It is to be determined at which share of Si replaced by Sn the lattice parameter a of Si3Ge3N8 (P-6) is 8.4294 Å, with a tolerance of 0.0300 Å. PBEsol calculations in GPAW 26.7.0 are used for this. For this question, results can be obtained at 0, 33.3, 66.7 and 100 % only.

A first run was made at 33.3 %, giving 8.0723 Å. This value is too low, and from a single run the direction of the correction cannot be told, so a second run was made at 0 %. It gave 7.8643 Å. According to a straight line through the last two points, the target lies at about 90 %. A run at the nearest setting, 100 %, yielded 8.4148 Å. This agrees with the target of 8.4294 Å within the tolerance. The search is therefore completed, after three runs.

All runs described above are listed below in the order in which they were carried out.

```
share replaced (%)   a (Å)
33.3                8.0723
0                   7.8643
100                 8.4148
```